Our goal is a crystal with a maximum atomic spin moment of 3.0 μB, within 0.2 μB, among 13 crystals of three elements. With PBE+U in VASP 6.6.1, we calculate one candidate at a time until we find one. From earlier calculations we know the volume per atom of each candidate, and these values are collected in the table that follows.

| candidate | structure | volume per atom (Å³) |
|---|---|---|
| GdAg12Rh | Fm-3c | 19.68 |
| Gd4Ga12Ir | Im-3m | 19.28 |
| EuPd4Bi12 | Im-3 | 29.60 |
| CrCu2F5 | C2/c | 12.54 |
| EuAg4C4 | P4_2/n | 17.36 |
| TaCoO4 | I4_1md | 11.16 |
| Gd4InIr | F-43m | 27.79 |
| Mn5FeO8 | Cm | 11.62 |
| V3CoO7 | R-3 | 11.91 |
| Na5VF9 | Pmc2_1 | 13.79 |
| NiAg2F5 | C2/c | 13.72 |
| Mg4Ni6O13 | Fmm2 | 13.38 |
| FeCoF5 | P2_1/c | 13.67 |

For crystals of three elements, earlier results suggest that a larger volume per atom mostly goes with a larger maximum atomic spin moment. This trend helps us decide which candidate to try next.

Our first choice is V3CoO7. Its maximum atomic spin moment is 2.7 μB. Since we are below the target, the next candidate should have a larger volume per atom. We choose CrCu2F5, whose volume per atom is 12.54 Å³, and get 3.0 μB. This is the crystal we wanted, found after two runs.